Which of 8 crystals that contain aluminium has an effective electron mass of 0.099 mₑ, within 0.010 mₑ? Candidates were calculated one at a time with PBEsol+D3 in GPAW 26.7.0. The crystal structures had been relaxed with PBE beforehand.

For each candidate the minimum direct gap was known from earlier calculations, as listed in the following table.

```
candidate	minimum direct gap (eV)
Al4SbAs3 (Cm)	0.91
AlIn2N3 (I-4m2)	0.36
Al2InN3 (P-3m1)	2.65
AlIn2P3 (I-4m2)	1.06
AlGaInN3 (Cm)	1.17
AlGa2As2P (Imm2)	0.93
Mg2Al3GaO8 (C2/m)	3.69
GaAlN2 (P3m1)	2.63
```

The candidates were ordered using earlier results for crystals that contain aluminium: in those, a larger minimum direct gap mostly meant a larger effective electron mass. For GaAlN2, the first candidate, the effective electron mass came out as 0.230 mₑ. Being too high, the result pointed to a smaller minimum direct gap. AlGaInN3 (1.17 eV) was calculated next and gave 0.151 mₑ. Since the value exceeded the target, Al4SbAs3, with its smaller minimum direct gap of 0.91 eV, was taken next, giving 0.103 mₑ. The crystal sought had been found, after three runs.